For MnFeNi2 (Pmmm), we search for the biaxial strain in the (100) plane that brings the density to 8.245 g/cm³, accepting any result within 0.020 g/cm³. All runs use MEAM in LAMMPS 22 Jul 2025. Runs are available at -2, -1, 0, +1 and +2 % and at no other settings.

A first calculation at 0 % returns 8.165 g/cm³.
The value obtained so far is too low. Since stretching a crystal usually lowers its density, the next run uses −1 %, which gives 8.254 g/cm³.
So −1 % is the setting we were looking for. It gives 8.254 g/cm³, close enough to 8.245 g/cm³.
An interpolation between the runs suggests that the value would be exactly 8.245 g/cm³ at about −0.90 %.